Target volume per atom among crystals that contain hafnium

This page records a search among 8 crystals that contain hafnium for a volume per atom of 11.64 Å³, with a tolerance of 0.20 Å³. Each candidate is calculated in turn with MACE-MPA-0 in MACE. The following table lists the candidates together with their mean atomic mass, known beforehand.

| candidate | mean atomic mass (u) |
|---|---|
| ZrHfTi2Se8 (Pmm2) | 83.10 |
| HfSi (Pnma) | 103.29 |
| BaCaHf2O6 (Fm-3m) | 63.04 |
| HfZn4SnO8 (P2/m) | 49.05 |
| ZrHfTaO6 (P3m1) | 60.74 |
| Hf2CN (C2/m) | 95.75 |
| Hf3O8 (Cmmm) | 60.31 |
| Zr2HfVO8 (Pmm2) | 44.99 |

Among crystals that contain hafnium, a higher mean atomic mass has mostly gone with a larger volume per atom in earlier results. We use this to choose the next candidate.

The search begins with ZrHfTi2Se8, giving 21.94 Å³. Too high, then, so we look for a lower mean atomic mass and pick Zr2HfVO8 (44.99 u). The result is 11.16 Å³. From a straight line through the last two results, the mean atomic mass we want is about 46.69 u. The nearest remaining candidate is HfZn4SnO8 (49.05 u), giving 12.11 Å³. The results gathered so far, together with the search rule, narrow the mean atomic mass of the wanted crystal to between 44.99 u and 49.05 u. As there are no untried candidates in that range, the search ends here. The closest we got was HfZn4SnO8's value of 12.11 Å³.